The question here is at which biaxial strain in the (001) plane the density of Cu2ZnSnSe4 (I-42m) reaches 5.26 g/cm³, within 0.01 g/cm³. We'll answer it with PBE calculations in VASP 6.6.1. The runs are limited to 0, +1.5, +3 and +4.5 %, with nothing in between.

The first run, at 0 %, gives 5.43 g/cm³. So far the result is too high. The physics helps here: stretching a crystal usually lowers its density. Following that, we pick +3 %, which comes out at 5.31 g/cm³. The linear estimate from the last two runs puts the target at about +4.2 %. At +4.5 %, the nearest option, we get 5.27 g/cm³. So we're within the tolerance, and that ends the search.

Putting all of those runs in one place, in order, gives the following table.

| strain (%) | density (g/cm³) |
|---|---|
| 0 | 5.43 |
| 3 | 5.31 |
| 4.5 | 5.27 |